### Selecting one of the crystals of space group P4/mmm that contain silver by its Debye temperature

The task: find, among 12 crystals of space group P4/mmm that contain silver, one with a Debye temperature of 316 K, to within 7 K. Each candidate is calculated separately with PBEsol in VASP. Each candidate's volume per atom has been calculated before. The values are listed below.

| candidate | volume per atom (Å³) |
|---|---|
| AgIr2W | 15.119 |
| Cu5Ag | 12.282 |
| TaNbAg2 | 16.825 |
| AgAu | 16.741 |
| NiAg2Rh | 14.258 |
| NaAgCl2 | 20.802 |
| NiAg | 13.436 |
| In4NiAg | 21.153 |
| Co2NiAg | 11.974 |
| NaAgF2 | 13.894 |
| Al3Ag | 16.253 |
| NaAgBr2 | 23.983 |

For crystals of space group P4/mmm that contain silver, a larger volume per atom mostly means a lower Debye temperature. We use this to choose the next candidate. We start with NaAgF2. The result is 242 K. Since the result is too low, we choose a crystal with a smaller volume per atom. This is Co2NiAg, at 11.974 Å³. Its result is 418 K. A straight line through the last two results puts the target at a volume per atom of about 13.087 Å³. Of the remaining candidates, NiAg comes nearest (13.436 Å³). It gives 321 K. So the search ends with this crystal, close enough to 316 K.